Screening films that contain manganese for a target net spin moment per atom

I am looking for a crystal among 8 films that contain manganese whose net spin moment per atom is 2.2 μB, give or take 0.1 μB. Each candidate is calculated separately with BLYP in SIESTA 5.4.2. Structural relaxation was done separately, with PBEsol, before the calculations reported here. The candidates and their densities of states near the Fermi level, taken from earlier calculations, are listed below.

| candidate | crystal structure | film | DOS within 0.2 eV of the Fermi level (states/eV per atom) |
|---|---|---|---|
| V2MnFe(110) | P4/mmm | 8.0 Å | 0.879 |
| MnFe3NiPt(110) | P4mm | 5.4 Å | 1.154 |
| MnSi(001) | P2_13 | 4.5 Å | 0.641 |
| MnCoSi(100) | Pnma | 11.2 Å | 0.693 |
| Mn2CoNi(110) | P4/mmm | 6.1 Å | 1.121 |
| MnFe6(100) | C2/m | 8.7 Å | 1.108 |
| MnTe2(001) | Pa-3 | 12.6 Å | 0.861 |
| MnCoNiPd(110) | Pmm2 | 8.5 Å | 0.925 |

Earlier results for films that contain manganese show that those with a higher density of states near the Fermi level mostly have a larger net spin moment per atom. I used this to guide the choice.

For V2MnFe(110), the first candidate, I get 0.1 μB.

Since the result is below the target, I picked a crystal with a higher density of states near the Fermi level: MnFe3NiPt(110), at 1.154 states/eV per atom. It gives 2.2 μB.

This crystal meets the criterion, so I stopped after two runs.